Hunting for a particular substitution energy among gallium-doped crystals

The task is to find, among 11 gallium-doped crystals, one with a substitution energy of 1.046 eV, give or take 0.100 eV. Candidates are calculated one by one with PBE in VASP. Previous calculations supply the distance to the site's neighbours of all the candidates, gathered in the table below.

| candidate | crystal structure | defect | mean distance to neighbours (Å) |
|---|---|---|---|
| NbSnS2 | P6_3/mmc | Ga-doped, cell of 32 atoms | 2.80 |
| Li2Al3AgO6 | C2/m | Ga-doped, cell of 36 atoms | 2.02 |
| IrSi | Pnma | Ga-doped, cell of 32 atoms | 2.63 |
| YScInN3 | Imm2 | Ga-doped, cell of 30 atoms | 2.35 |
| ZnCd2S3 | P3m1 | Ga-doped, cell of 24 atoms | 2.48 |
| Mg2SiSnN4 | I-4 | Ga-doped, cell of 32 atoms | 1.98 |
| MgSn2O3 | P2_1/m | Ga-doped, cell of 24 atoms | 2.07 |
| Cu3Pt | Cu3Au type | Ga-doped, cell of 32 atoms | 2.66 |
| ZnCr2S4 | spinel | Ga-doped, cell of 28 atoms | 2.35 |
| LiPdPt6 | P4/mmm | Ga-doped, cell of 32 atoms | 2.76 |
| MgZnO2 | Pm | Ga-doped, cell of 24 atoms | 2.11 |

For gallium-doped crystals, past results indicate that the distance to the site's neighbours and the substitution energy tend to move in opposite directions. A larger distance to the site's neighbours therefore points to a lower substitution energy, which informs the next choice.

1. The first candidate is Ga-doped IrSi, with a substitution energy of 0.770 eV.
2. Too low, so we turn to a smaller distance to the site's neighbours, choosing Ga-doped ZnCd2S3 (2.48 Å), which gives 0.992 eV.

This crystal is the one the search set out to find.